At which share of Cd replaced by Hg does the volume per atom of CdCN2 (R-3m) reach 13.0 Å³, within 0.1 Å³? I answer this with SCAN+rVV10 calculations in VASP. The settings I can compute are limited to 0, 33.3, 66.7 and 100 %.

I start at 33.3 % and obtain 13.3 Å³. The value is above the target. To find the direction, I run a second point at 100 %, which gives 13.9 Å³. Since the last step went the wrong way, the next run is at 0 %. The result is 13.1 Å³. This meets the target within the tolerance, which ends the search after three runs.